From a set of 10 films that contain vanadium, a crystal with an ionisation energy of 7.367 eV, within 0.100 eV, is to be found. For this, r2SCAN calculations in VASP are carried out on one candidate after another. Prior to these calculations, the structures had been relaxed with PBE. For each candidate, the band gap has already been calculated. The values are as follows.

| candidate | crystal structure | film | band gap (eV) |
|---|---|---|---|
| NbVO5(100) | Pmn2_1 | 7.4 Å | 2.34 |
| NbVO4(100) | I-4m2 | 7.8 Å | 0.17 |
| VO2(001) | P4_2/mnm | 4.3 Å | 0.22 |
| BiVO4(110) | I4_1/amd | 10.5 Å | 2.82 |
| LaVO4(100) | I4_1/amd | 11.3 Å | 3.20 |
| HfVO4(110) | I4_1md | 4.7 Å | 0.30 |
| TiVO4(010) | Cmmm | 6.6 Å | 0.39 |
| CaV2O6(110) | C2/m | 6.9 Å | 3.12 |
| V2Mn2O7(110) | C2/m | 5.1 Å | 1.58 |
| VAlO4(100) | I-4m2 | 7.4 Å | 1.57 |

Earlier results for films that contain vanadium show that those with a larger band gap mostly have a higher ionisation energy. This guides the choice of candidates.

1. The first crystal taken up is VO2(001), and its ionisation energy is found to be 5.364 eV.
2. Since the value falls short of the target, the next candidate should have a larger band gap. The calculation for V2Mn2O7(110), whose band gap is 1.58 eV, gives 6.481 eV.
3. A linear estimate through the last two points indicates a band gap of about 2.66 eV for the target. The remaining candidate nearest to this is BiVO4(110), at 2.82 eV, which gives 7.995 eV.
4. On a linear estimate from the last two results, the target corresponds to a band gap of about 2.31 eV. The nearest remaining candidate is NbVO5(100), with 2.34 eV. It gives 7.312 eV.

With this result inside the tolerance, the search identifies this crystal as the one sought.